Runs with PBEsol in the unnamed plane-wave code search for the share of Hf replaced by Mn that brings the distance to the site's neighbours of Hf3GaC (Cmcm) to 2.0788 Å, within 0.0100 Å. At 0, 5.56, 8.33 and 16.67 % a run is possible, and at no other setting.

The first run, at 0 %, gives 2.2721 Å. Already at an end of the range, the first run gave a value that is too high. That leaves settings on one side only. Next is 5.56 %, which gives 2.1196 Å.

Drawing a straight line through the last two results puts the target at about 7.0 %. The run at 8.33 %, the nearest setting, gives 2.0831 Å. This lies within the tolerance. Done in three runs.